The question here is at which pressure the volume per atom of Ga2SeS2 (P-3m1) reaches 22.6 Å³, within 0.1 Å³. We answer it with PBE+D3(BJ) calculations in GPAW. The available settings are limited to 0, 0.5, 1, 1.5 and 2 GPa.

At 2 GPa, the first calculation yields 21.6 Å³.

Our current value is too low, and pressure lowers the volume per atom. The search therefore moves to 1 GPa, which gives 22.1 Å³.

A straight line through the last two runs reaches the target at about 0.00 GPa. The nearest setting available is 0 GPa, which gives 22.7 Å³.

The result is close enough to the target, so we are done after three runs.